We sought which of 14 crystals that contain indium has a volume per atom of 15.9 Å³, within 0.7 Å³, calculating the volume per atom one candidate at a time with PBE in the unnamed plane-wave code. The following table lists the mean atomic mass, already known, for each of the candidates.

| candidate | structure | mean atomic mass (u) |
|---|---|---|
| SrIn2Te2S2 | C2/m | 91 |
| Al3InAs4 | Amm2 | 62 |
| InSb2 | Pnnm | 119 |
| In2Sb | Pnnm | 117 |
| In3B2 | R-3m | 73 |
| InBS2 | P-3m1 | 47 |
| In4Ru | I4/m | 112 |
| In2PtSe2 | Immm | 117 |
| ZnIn2O6 | P-3m1 | 43 |
| In4P | Pm-3m | 98 |
| InCdS2 | P-3m1 | 73 |
| In3SbAs2 | P6_3mc | 103 |
| InH3 | Pmmm | 29 |
| Ga3InP4 | P-43m | 56 |

Among crystals that contain indium, a higher mean atomic mass has mostly gone with a larger volume per atom in earlier results, and the choice of candidates is guided by this.

A first calculation for SrIn2Te2S2 gives 32.7 Å³. Being too high, this led us to a candidate with a lower mean atomic mass, namely InH3 (29 u), for which the calculation gives 15.9 Å³. This matches the target of 15.9 Å³ within the tolerance, so this crystal is the one in question.